Among 9 crystals that contain mercury, I looked for a formation energy of −0.73 eV/atom to within 0.03 eV/atom, calculating one candidate at a time with r2SCAN in VASP. The table gives the mean atomic mass of each candidate, which I knew beforehand:

```
candidate          structure  mean atomic mass (u)
Hg2SnPbS4               Cmmm                106.92
MgZnCd6Hg2Se10            P1                 97.75
Cd3HgTeSeS2             Amm2                101.06
AuHg               NiAs type                198.78
Cu2HgI4                I-42m                119.33
CaHgSO                P6_3mc                 72.18
HfCu2HgSeS3               Cm                 85.17
Hg2Ge           antifluorite                157.94
Zn2Cd3HgSe6               Cm                 95.20
```

Among crystals that contain mercury, earlier results suggest that a higher mean atomic mass mostly goes with a higher formation energy. That gave me a way to choose.

I began with Cu2HgI4 and got −0.42 eV/atom.

The result is above the target, so I picked Zn2Cd3HgSe6, whose mean atomic mass is lower at 95.20 u. It gives −0.68 eV/atom.

Drawing a straight line through the last two results, I expect the target near a mean atomic mass of 90.56 u. The closest candidate left is HfCu2HgSeS3, at 85.17 u, which gives −0.73 eV/atom.

That meets the target of −0.73 eV/atom, so this crystal is the one.